A crystal with a given shear modulus among crystals that contain cadmium

Goal: a shear modulus of 16.47 GPa ± 0.80 GPa among 14 crystals that contain cadmium. Candidates are calculated one by one (PBEsol, VASP). Each candidate's mean nearest-neighbour distance, taken from earlier calculations, is listed below.

| candidate | mean nearest-neighbour distance (Å) |
|---|---|
| Zn3CdO4 (I-42m) | 2.00 |
| MgZn2CdO4 (Amm2) | 1.99 |
| BeCd2Te2Se (P3m1) | 2.57 |
| Mg2ZnCdS3O (Pm) | 2.18 |
| GaInCdSiAs4 (I-4) | 2.45 |
| Hf2ZnCdO6 (R3) | 2.05 |
| Cd4Te3Se (Cm) | 2.73 |
| Mg2ZnCdTe4 (Cm) | 2.71 |
| Zn3CdO4 (Amm2) | 1.98 |
| Zn3CdTe3Se (Pmm2) | 2.56 |
| Cd3HgTe4 (P-4m2) | 2.81 |
| Cd2TeS (R-3m) | 2.81 |
| ZnCd3Te2SeS (Cm) | 2.52 |
| ZnCdSe2 (Cm) | 2.49 |

Earlier results for crystals that contain cadmium show that those with a larger mean nearest-neighbour distance mostly have a lower shear modulus. This guides the choice.

First: Zn3CdO4 (I-42m), giving 31.76 GPa.

Too high, hence ZnCd3Te2SeS, with mean nearest-neighbour distance 2.52 Å, which is larger. It gives 16.83 GPa.

The answer is ZnCd3Te2SeS, at 16.83 GPa, found in two runs.